# Pressure and the lattice parameter a of SnSiO4 (Cmmm)

At which pressure does the lattice parameter a of SnSiO4 (Cmmm) reach 6.1165 Å, within 0.0020 Å? Calculations with rigid-ion Morse in LAMMPS 22 Jul 2025 answer this. The available settings are 0, 2, 4 and 8 GPa. No others can be used.

A first run at 0 GPa gives 6.1387 Å. The value so far is too high. It is known that pressure usually shortens the lattice parameters. The next run therefore used 2 GPa and gave 6.1269 Å. By a linear estimate from the last two runs, the target lies near 3.8 GPa. The closest setting is 4 GPa. Its result is 6.1155 Å. This is within the tolerance, and the search ends.